Which biaxial strain in the (0001) plane brings SnS2 (CdI2 type) to the desired minimum optical phonon frequency

I looked for the biaxial strain in the (0001) plane at which SnS2 (CdI2 type) has a minimum optical phonon frequency of 206.7 cm⁻¹, allowing 0.4 cm⁻¹ either way, using LDA in VASP. Only the settings -1, -0.5, 0, +0.5 and +1 % can be run, and no values in between.

The first run, at 0 %, gave 204.6 cm⁻¹. This value is too low. As one run does not show which way to go, I tried -1 % next, which gave 209.3 cm⁻¹.

A linear estimate from the last two runs places the target at about -0.45 %. I ran the nearest available setting, -0.5 %, and obtained 206.9 cm⁻¹. With this result the target is met within the tolerance, after three runs.